### Finding the pressure that gives a target density for Ti2MoN3 (Immm)

For Ti2MoN3 (Immm), I searched for the pressure that gives a density of 6.76 g/cm³ within 0.01 g/cm³, using MACE-MPA-0 in MACE. The setting can only take the values 0, 4, 8 and 12 GPa.

The initial calculation at 0 GPa gives 6.67 g/cm³. The value so far is too low. Since pressure raises the density, the next setting to try is 4 GPa, which gives 6.76 g/cm³. That is close enough to 6.76 g/cm³ to be within the tolerance, so no further runs are needed.